Among 9 crystals of space group P2/m, we look for one with a density of states at the Fermi level of 0.146 states/eV per atom ± 0.010 states/eV per atom. Candidates are calculated one by one with PBEsol in VASP 6.6.1.

The candidates and their known mean atomic masses:

| candidate | mean atomic mass (u) |
|---|---|
| MnCoSb4 | 100 |
| In4Sb3I3 | 121 |
| Ta5Nb | 166 |
| CuAuPd | 122 |
| CrCoSb4 | 100 |
| CsEuGa4H4 | 57 |
| CsSrGa4H4 | 50 |
| FeCoSb4 | 100 |
| CsYGa4H4 | 50 |

Earlier calculations on crystals of space group P2/m show mean atomic masses and densities of states at the Fermi level rising mostly together: a higher mean atomic mass tends to come with a higher density of states at the Fermi level. The search relies on this.

1. We begin with CuAuPd. Its density of states at the Fermi level comes out as 0.330 states/eV per atom.
2. The value is too high. Moving to a lower mean atomic mass, we take MnCoSb4, whose mean atomic mass is 100 u, and obtain 0.440 states/eV per atom.
3. The result for MnCoSb4 moved away from the target, against the rule of thumb, so the mean atomic mass is not all that counts. The search continues. Since the value exceeds the target, we pick CsEuGa4H4, with a lower mean atomic mass of 57 u. Its result is 0.412 states/eV per atom.
4. The result lies above the target. A crystal with a lower mean atomic mass comes next, CsSrGa4H4 (50 u), and gives 0.141 states/eV per atom.

The result meets the target, so this crystal ends the search.